### Tuning the band gap of MgSe (rock salt) by shear strain between [110] and [001]

We look for the shear strain between [110] and [001] at which the band gap of MgSe (rock salt) reaches 3.062 eV, within 0.020 eV, using PBE0@PBE in GPAW. Before these calculations, the crystal structures were relaxed with PBEsol. We can run at 0, +1.8, +3.6 and +5.4 % only.

The first run, at 0 %, gives 3.385 eV. Starting from an extreme setting left just one direction open once the first value proved too high. Next in line is +3.6 %, which yields 3.188 eV. A straight line through the last two runs reaches the target at about +5.9 %. The nearest available setting is +5.4 %, which gives 3.076 eV. Since this falls within the tolerance, no further run is needed.